**Dependence of the lattice parameter c of H15C7N2ClO4 (P1) on pressure**

Calculations with rVV10 in the unnamed code are used to find the pressure at which H15C7N2ClO4 (P1) has a lattice parameter c of 8.3786 Å, within 0.0200 Å. The available settings are limited to 0, 1, 2, 3 and 4 GPa.

The initial calculation is performed at 0 GPa and yields 8.6400 Å. The value obtained so far is too high. Since pressure usually shortens the lattice parameters, 1 GPa was run next, and 8.4839 Å was obtained. By linear estimate, the target should be reached at about 1.7 GPa. The next run is therefore made at 2 GPa, which gives 8.3811 Å. With this, 8.3786 Å is reached within the tolerance, and no further setting is tried.